# Finding the pressure at which Ga2In3AsP4 (R3m) attains a chosen lattice parameter c

I sought the pressure at which the lattice parameter c of Ga2In3AsP4 (R3m) reaches 49.8077 Å within 0.0800 Å, using MACE-MPA-0 calculations in MACE 0.3.16. Calculations can be carried out only at the following settings: 0, 2, 4 and 8 GPa.

The first run, at 8 GPa, gave 49.0957 Å.

It is known that pressure usually shortens the lattice parameters. As my value so far was too low, I moved to 2 GPa, where the calculation gave 50.2097 Å.

The last two runs, joined by a straight line, point to about 4.2 GPa. At 4 GPa, the closest available setting, I obtained 49.8034 Å.

This is close enough to 49.8077 Å to fall within the tolerance, so no further runs were needed.